The aim is to find the strain along [001] under uniaxial stress giving Ba2TiSnO6 (Pmm2) a volume per atom of 14.05 Å³, accurate to 0.01 Å³. Each run is a PBE calculation in GPAW 26.7.0. We can run calculations at 0, +0.5, +1 and +1.5 % and at no other settings.

We start at 0 %, which gives 13.97 Å³. As stretching a crystal usually gives it more volume, and the result so far is too low, +0.5 % is tried next. It yields 14.01 Å³.

From a straight line through the last two runs, the target should lie near +1.00 %. A run at +1 %, the nearest setting on offer, gives 14.05 Å³. The result lies within the tolerance, which ends the search after three runs.